Finding the biaxial strain in the (0001) plane that gives CaMgTe2 (P3m1) a chosen minimum direct gap

We look for the biaxial strain in the (0001) plane at which the minimum direct gap of CaMgTe2 (P3m1) reaches 3.904 eV within 0.030 eV, and answer this with GLLB-SC calculations in GPAW. A relaxation with PBEsol provides the crystal structures used here. The available settings are 0, +1.2, +2.4 and +3.6 %, and no others.

A first calculation at 0 % gives 4.571 eV. A first result above the target at the outermost setting leaves only one direction open. The search therefore turns to +1.2 % and finds 4.419 eV. This moves toward the target without reaching it, so the next run lies further on, at +3.6 %. It gives 3.913 eV. With this value inside the tolerance, no further run is needed.